Using SIESTA with PBE, we determined which biaxial strain in the (001) plane brings the in-plane stress of Sn2SeS (Pmm2) to 1.49 GPa, allowing a deviation of 0.20 GPa. Runs are available at -2, -1, +1 and +2 % and at no other settings.

Starting at +2 %, we obtain 1.84 GPa. Because more stretching needs more tensile stress, a result that is too high points towards -1 %. The calculation at that setting gives -1.03 GPa. As the target falls between the results for -1 % and +2 %, the next run was placed at +1 %. The value obtained is 0.92 GPa. No available setting meets the tolerance. The target, 1.49 GPa, lies between the results for the neighbouring settings +1 % and +2 %, of which +2 % comes closer, at 1.84 GPa. Interpolating linearly between them places the target at approximately +1.6 %.